### Finding the biaxial strain in the (001) plane that gives HfSnO4 (Cmmm) the wanted band gap

To find the biaxial strain in the (001) plane that brings the band gap of HfSnO4 (Cmmm) to 2.213 eV, within a tolerance of 0.010 eV, a sequence of PBEsol calculations was run with VASP. In practice this question can only be addressed at 0, +1, +2 and +3 %, since these are the only settings at which runs are possible.

A calculation at 0 % provides the starting value of 2.291 eV.

A value that is too high at the very end of the range leaves only the settings on one side to be tried, and the search accordingly moved to +1 %, where the result was 2.207 eV. Since this meets the target of 2.213 eV within the tolerance, the search ended here, having required two runs in all.